## Adjusting thickness of a film with (11-20) faces to reach a target ionisation energy in Al2SbP (R3m)

Target: an ionisation energy of 4.981 eV for Al2SbP (R3m), within 0.040 eV. Setting varied: thickness of a film with (11-20) faces. Method: PBE in GPAW with local orbitals. Only the settings 4.1, 8.3, 12.4 and 16.6 Å can be used here, so any value in between has to be judged from these runs.

At 16.6 Å, the result is 4.591 eV. We began at the edge of the range of settings, and the value fell short. The search can only continue on the remaining side, and the next candidate is 8.3 Å, giving 4.980 eV. This is acceptably close to the target of 4.981 eV, so the search is complete.